### Finding the pressure that gives Al3Ni2Cu3 (P4mm) a target lattice parameter a

We look for the pressure at which Al3Ni2Cu3 (P4mm) has a lattice parameter a of 3.05 Å, within 0.01 Å, and run PET-OMat-S calculations in UPET to find it. Runs exist only at the following settings: 0, 5, 10 and 15 GPa.

At 0 GPa, the first calculation yields 3.09 Å. The value so far is too high. Since pressure usually shortens the lattice parameters, the search moves to 5 GPa, which gives 3.05 Å. This value falls within the tolerance of the target, so the search ends here after two runs.